### Screening crystals of three elements for a target basal-plane phonon-limited resistivity at 300 K

This entry searches 13 crystals of three elements for a basal-plane phonon-limited resistivity at 300 K of 47 μΩ cm within 1 μΩ cm, calculating one candidate at a time by PBEsol in the unnamed code. Earlier calculations give the following values of Drude plasma energy for the candidates.

| candidate | structure | Drude plasma energy (eV) |
|---|---|---|
| Ta2AgRu | I4/mmm | 5.786 |
| TiGeSb | P4/nmm | 4.000 |
| WMoB | P3m1 | 5.477 |
| Y3Sb2S | P-3m1 | 3.345 |
| YTiGe | P4/nmm | 2.504 |
| Al2CuRu | P4/mmm | 5.609 |
| TiMoN | I4_1md | 3.156 |
| TaW2N3 | P-62m | 6.382 |
| Ni3CuSn2 | P6/mmm | 4.559 |
| Zr2HfC3 | P-3m1 | 3.270 |
| CaRu2P2 | I4/mmm | 4.221 |
| Hf2GaC | R-3m | 4.473 |
| Cu2RhIr | P3m1 | 5.829 |

I choose candidates with the help of earlier results for crystals of three elements: in these, the Drude plasma energy and the basal-plane phonon-limited resistivity at 300 K mostly move in opposite directions, so a higher Drude plasma energy points to a lower basal-plane phonon-limited resistivity at 300 K.

1. A first calculation, for Y3Sb2S, gives a basal-plane phonon-limited resistivity at 300 K of 31 μΩ cm.
2. To bring the value up I take YTiGe, whose Drude plasma energy of 2.504 eV is lower. It yields 47 μΩ cm.

The search is complete after two runs, since this is the crystal sought.